# Finding the biaxial strain in the (110) plane that sets the minimum direct gap of AlN (zinc blende)

We ask at which biaxial strain in the (110) plane the minimum direct gap of AlN (zinc blende) reaches 3.754 eV, within 0.020 eV. PBEsol calculations in FLEUR MaX-R8.1 answer this. Structural relaxation was done separately, with PBE. Calculations are available only at -1.6, -0.8, 0, +0.8 and +1.6 %.

The first run, at 0 %, gives 3.929 eV.

This is too high. One run does not show which way to go. A second run at +1.6 % gives 3.595 eV.

A straight line through the last two points meets the target near +0.84 %. We take +0.8 %, the nearest setting, which gives 3.764 eV.

The target is reached within the tolerance. In total, three runs were made.